### Screening crystals that contain lanthanum for a target band gap

The goal is a band gap of 2.21 eV, to within 0.20 eV, among 12 crystals that contain lanthanum. Candidates are calculated one after another with r2SCAN+D3(BJ)-ATM in the unnamed plane-wave code. The candidates and their volumes per atom, as obtained in earlier calculations:

| candidate | structure | volume per atom (Å³) |
|---|---|---|
| Sr2LaNbO6 | Fm-3m | 15.84 |
| LaYO3 | P-3m1 | 14.88 |
| LaZnTl | P6_3/mmc | 25.85 |
| Li3LaBi2 | P-3m1 | 24.08 |
| La4Se3N2 | Pnnm | 25.77 |
| La2Si2O7 | P2_1/m | 14.70 |
| LaSc2BiO6 | R3 | 13.42 |
| Ba2LaRuO6 | P-1 | 15.59 |
| La4Te3N2 | Pnnm | 29.89 |
| La4N2O3 | Pnnm | 17.38 |
| LaLuSc2O6 | R3 | 12.95 |
| La4S3N2 | Pnnm | 23.43 |

Among crystals that contain lanthanum, a larger volume per atom has mostly gone with a smaller band gap in earlier results, and the search uses this.

The calculation for La4Te3N2, the first candidate, yields 0.97 eV. The value falls short of the target, so the next candidate has a smaller volume per atom. LaZnTl, at 25.85 Å³, gives 0.00 eV. LaZnTl gives a result further from the target than its volume per atom would suggest. The volume per atom is not all that counts, and the search goes on. Since that is too low, La4N2O3, with a smaller volume per atom of 17.38 Å³, is next. Result: 2.10 eV. The crystal fits the target 2.21 eV. The search is finished.